For ZnAl2P2I2 (R3m), which pressure gives a mean nearest-neighbour distance of 2.5350 Å within 0.0020 Å? Calculations with rVV10 in the unnamed plane-wave code decide. Runs can be made only at 0, 1, 2, 3 and 4 GPa.

The first run is at 0 GPa and gives 2.5686 Å. The value so far is too high. Since pressure usually brings the atoms closer together, the next setting is 2 GPa, on the side this indicates. It gives 2.5402 Å. The step helped but fell short. Going further, to 4 GPa, gives 2.5166 Å. Bracket: 2 GPa to 4 GPa. Run inside it, at 3 GPa: 2.5282 Å. No setting meets the target. The neighbouring settings 2 GPa and 3 GPa give results on either side of 2.5350 Å, but neither lies within the tolerance. The closer is 2 GPa, with 2.5402 Å. Linear interpolation between the two results reaches the target at about 2.4 GPa.

The following table gives every run above, in chronological order.

```
pressure (GPa)	mean nearest-neighbour distance (Å)
0	2.5686
2	2.5402
4	2.5166
3	2.5282
```